The aim here is to find which of 15 crystals of space group Cmcm has a volume per atom of 20.0 Å³ within 0.4 Å³, calculating the volume per atom with PBE in VASP for one candidate at a time. Known values of the mean atomic mass for all candidates are collected in the following table.

| candidate | mean atomic mass (u) |
|---|---|
| Nb3Ni4C7 | 42.7 |
| ScSi | 36.5 |
| Tb2Zn4Ga5Ni3 | 78.9 |
| CuAgAu2Sn2 | 133.8 |
| Cr3GeC | 48.1 |
| SrRuO3 | 47.3 |
| Y3NbO7 | 42.9 |
| V3Ni2Ge3 | 61.0 |
| V3Co2Ni2C7 | 33.7 |
| Tb2Mn3Zn9 | 76.5 |
| Sm2Zn4CoSn | 92.5 |
| Nd2Co4Ge3Sn2 | 89.0 |
| NdAl2GaCo2 | 64.3 |
| Nd3Al2Ni2Ge | 84.6 |
| Pr2TbMnB7 | 51.9 |

Among crystals of space group Cmcm, a higher mean atomic mass has mostly gone along with a larger volume per atom in earlier results, which served as a guide in this search.

1. The first calculation, for ScSi, gives a volume per atom of 18.2 Å³.
2. Since the result lies below the target, the next candidate has a higher mean atomic mass. It is Cr3GeC, at 48.1 u, and it gives 11.4 Å³.
3. With Cr3GeC, the value moves away from the target rather than toward it, so the mean atomic mass cannot be the whole story. The search therefore continues. To raise the value, the search moves to a higher mean atomic mass and takes Sm2Zn4CoSn (92.5 u), which gives 20.0 Å³.

With a result of 20.0 Å³, Sm2Zn4CoSn meets the target of 20.0 Å³, and the search ends after three runs.